## Finding the biaxial strain in the plane normal to [001] at which BN (wurtzite) reaches a given width of the top valence band

The width of the top valence band of BN (wurtzite) depends on the biaxial strain in the plane normal to [001]. We seek the setting that gives 5.56 eV, within 0.03 eV, using calculations with PBE in the unnamed plane-wave code. Calculations are available only at the following settings: -3, -1.2, -0.6 and 0 %.

The calculation at 0 %, our starting point, gives 5.37 eV.
The first run was placed at one end of the range of settings, and its result came out too low. Only settings on one side are left to try, so the search moves to -1.2 %, which gives 5.46 eV.
A linear estimate from the last two results places the target near -2.53 %. We therefore run at -3 %, the nearest setting available, and obtain 5.63 eV.
The search ends without a suitable setting. The results for -3 % and -1.2 %, which are adjacent settings, lie on either side of 5.56 eV, yet neither is within the tolerance. Of the two, -3 % comes closest, giving 5.63 eV. Interpolating linearly between them, one would reach the target at about -2.26 %.